The aim here is to find the pressure at which H3C5 (P2_1/c) has a lattice parameter c of 6.14 Å, to within 0.02 Å, using r2SCAN+D3(BJ) in the unnamed code. The calculations are limited to a fixed set of settings, namely 0, 2, 4 and 6 GPa.

Our first run is at 0 GPa and gives 6.46 Å. It is well established that pressure usually shortens the lattice parameters. With the current value too high, the sensible next choice is 2 GPa, and it yields 6.30 Å.

From a linear estimate based on the last two runs, the target lies at about 4.0 GPa. Running at 4 GPa, the nearest available setting, yields 6.21 Å. A straight line through the last two runs reaches the target at about 5.6 GPa. The nearest available setting is 6 GPa, which gives 6.15 Å. Since this lies within the tolerance, no further runs are needed.